**Locating a crystal with a set band gap among crystals of space group Cm**

Which of 11 crystals of space group Cm has a band gap of 1.6 eV, within 0.1 eV? Candidates are run in turn with HSE06@PBE in GPAW 26.7.0. All structures were first relaxed with PBE+D3(BJ) and then used as input.

The known mean atomic mass of each candidate is listed below.

| candidate | mean atomic mass (u) |
|---|---|
| In4Te2SeS | 103 |
| GaIn3S4 | 68 |
| W4SeS7 | 87 |
| GeSnSe3S | 77 |
| Mo3Se5S | 79 |
| Al6Se5S | 49 |
| Hf3Se5S | 107 |
| Be2Br3Cl | 49 |
| In6Te2SeS3 | 93 |
| Bi3SbTe3Se3 | 137 |
| Ga8Te3Se3S2 | 78 |

For crystals of space group Cm, earlier results link a higher mean atomic mass to a mostly smaller band gap. The next candidate is chosen on that basis.

First candidate: Bi3SbTe3Se3. Calculated band gap: 0.6 eV. The result is too low. Hf3Se5S, with a lower mean atomic mass (107 u), follows and gives 1.1 eV. Fitting a straight line to the last two results gives a mean atomic mass near 77 u. GeSnSe3S, with 77 u, is closest among those left and returns 0.7 eV. The result for GeSnSe3S moved away from the target, against the rule of thumb. Mean atomic mass is therefore not the only factor. The search continues. Since the result is below target, Al6Se5S is chosen for its lower mean atomic mass of 49 u. It gives 1.9 eV. Since the result is above target, GaIn3S4 is chosen for its higher mean atomic mass of 68 u. It gives 1.6 eV. This is the crystal that was looked for, and the search ends.